Here is a search problem. For InMo3Te3 (P6_3/m), at which biaxial strain in the (0001) plane does the mean nearest-neighbour distance come to 2.8824 Å within 0.0030 Å? The runs use r2SCAN in the unnamed code. Only the settings -3, -1.5, 0, +1.5 and +3 % are open to us, so we work with these.

Our first try is at -3 %, and it comes out at 2.8231 Å. With the result too low, we use a piece of physics: stretching a crystal usually moves its atoms apart. That puts the next setting at 0 %, and the calculation gives 2.8539 Å. Using a linear estimate through the last two points gives about +2.8 %. The nearest setting is +3 %, and there the value is 2.8805 Å. That is close enough to the target of 2.8824 Å, and we can stop.